## Determination of the biaxial strain in its plane at which TiSeS (single layer) reaches a specified mean nearest-neighbour distance

The question addressed here is what biaxial strain in its plane gives TiSeS (single layer) a mean nearest-neighbour distance of 2.426 Å, within 0.001 Å. It is answered by a sequence of GFN1-xTB calculations in tblite 0.8.0. Calculations are available only at the following settings: 0, +1, +2 and +3 %.

At 0 %, the initial calculation yields 2.397 Å. So far the result is too low. It is known that stretching a crystal usually moves its atoms apart. The search therefore moves to +1 %, which yields 2.407 Å. A straight line through the last two runs reaches the target at about +2.9 %. The nearest available setting is +3 %, which gives 2.426 Å. The deviation from the target is within the tolerance, and the search stops here.